Using r2SCAN in GPAW 26.7.0, we calculate the minimum direct gap of 11 crystals of three elements, one at a time, until we find one at 3.8 eV within 0.1 eV.

The mean atomic mass of the candidates is already available and is listed here.

```
candidate     structure  mean atomic mass (u)
MgZn3O4              Pm                  35.6
Rb2CaH4          I4/mmm                  30.7
HfNiGe     half-Heusler                 103.3
Pb8Se5S3           C2/m                 134.3
YOF        half-Heusler                  41.3
Be4Te3Se          P-43m                  62.2
PbZrO3             Pbam                  69.3
ZnGeAs2           I-42d                  72.0
W3MoO12            Pmmm                  52.5
HfTi7O16             P1                  32.1
NaLiS          P6_3/mmc                  20.7
```

Among crystals of three elements, a higher mean atomic mass usually goes with a smaller minimum direct gap, according to earlier results. This helps us decide which candidate to try next. The first candidate is Be4Te3Se, and its minimum direct gap comes out at 2.4 eV. The value lies below the target, so we turn to MgZn3O4, whose mean atomic mass of 35.6 u is lower. It comes out at 1.6 eV. The result for MgZn3O4 moved away from the target, against the rule of thumb, so mean atomic mass is not all that matters. The search goes on. We are too low, which points to a crystal with a lower mean atomic mass. With 20.7 u, NaLiS fits, and it gives 3.8 eV. This is the crystal we were looking for.